The question addressed here is at which biaxial strain in the (001) plane the volume per atom of W2MoS6 (Cm) comes to 16.7 Å³, allowing a deviation of 0.1 Å³. Calculations with GFN1-xTB, run in tblite 0.8.0, are used to answer it. Runs can be carried out at -1.2, 0, +1.2 and +2.4 % and at no other settings.

A first calculation at 0 % returns 17.1 Å³. The value so far was too high, and since stretching a crystal usually gives it more volume, the search moved to −1.2 %, which gave 16.7 Å³. With this the search was complete, since the result is within the tolerance.